Here the strain along [11-20] under uniaxial stress serves as the setting to be tuned. The goal is a mean nearest-neighbour distance of 2.148 Å for InN (wurtzite), within 0.001 Å, as calculated with PBE0 in VASP 6.6.1. Runs could be carried out at -2.4, -1.6, -0.8 and 0 % and at no other setting.

At 0 %, the result is 2.156 Å.

The last result was too high. The correction follows from the fact that stretching a crystal usually moves its atoms apart. The next run was made at -1.6 %. This gave 2.149 Å. With this result, the target of 2.148 Å is met within the tolerance. The search is complete.